The question was at which share of Rb replaced by Cs Rb3TaO8 (I-42m) would have a lattice parameter a of 7.2194 Å, to within 0.0080 Å. Calculations with LDA in the unnamed plane-wave code were used to answer it. Runs were possible only at the settings 0, 33.3, 66.7 and 100 %, so the calculations were limited to these values.

I started at 0 %, which gave 6.9272 Å. Since the first run had been at the end of the available settings and its value was too low, the remaining candidates all lay on one side. Running 33.3 % next gave 7.0171 Å. The last step had gone in the right direction but not far enough, so the next run was at 66.7 %, further on. This gave 7.2051 Å. Moving in the same direction, the next run was made at 100 %, further on than before. It gave 7.2433 Å. Although the target of 7.2194 Å fell between the results of 66.7 % and 100 %, neither of these neighbouring settings came within the tolerance, so the search found no setting. The nearest result was 7.2051 Å, obtained with 66.7 %. Linear interpolation placed the target at roughly 79 %.